### Selecting among crystals that contain aluminium by longitudinal speed of sound

The task is to find which of 10 crystals that contain aluminium has a longitudinal speed of sound of 4.7 km/s, within 0.2 km/s. The longitudinal speed of sound is calculated for one candidate at a time with PBEsol in the unnamed plane-wave code.

Values of the mean nearest-neighbour distance, known from earlier calculations, are available for every candidate:

```
candidate,structure,mean nearest-neighbour distance (Å)
Al2Ga4P3N3,P3m1,2.06
Al2AsP,R3m,2.39
Sc3AlN4,P-43m,2.00
TaAlCN,P3m1,1.99
Al2InSbAs2,P3m1,2.54
Al3CuP2S2,P-4m2,2.31
TiAlC2,P4/mmm,2.14
AlInP2,P3m1,2.41
Ba3AlO5,I4/mcm,2.18
YAlO3,cubic perovskite,1.99
```

Among crystals that contain aluminium, a larger mean nearest-neighbour distance mostly goes with a lower longitudinal speed of sound, according to earlier results. This guides the choice of candidates.

Calculation of TaAlCN comes first and gives 6.3 km/s. The result lies above the target. Next is TiAlC2, whose mean nearest-neighbour distance of 2.14 Å is larger, and the calculation gives 9.5 km/s. The rule of thumb fails for TiAlC2, whose result is further from the target. Other factors besides mean nearest-neighbour distance play a part, and the search continues. With the value too high, Al2InSbAs2 follows, with a larger mean nearest-neighbour distance of 2.54 Å. It yields 4.5 km/s. This crystal is the one that was looked for, and the search ends after three runs.